Biaxial strain in its plane as a control on the minimum direct gap of Pb2SeS (single layer)

Using PBEsol in VASP, the biaxial strain in its plane is varied until the minimum direct gap of Pb2SeS (single layer) lies within 0.006 eV of 1.376 eV. Runs are possible at 0, +0.5, +1 and +2 % only, so the answer has to be one of these settings.

The search begins at +0.5 %, with a result of 1.285 eV. This is too low, and one run does not show which way to go, so a second run is made at +1 %. It gives 1.316 eV. A straight line through the last two runs reaches the target at about +1.97 %. The nearest available setting is +2 %, which gives 1.378 eV. Here the target of 1.376 eV is met within the tolerance, after three runs in total.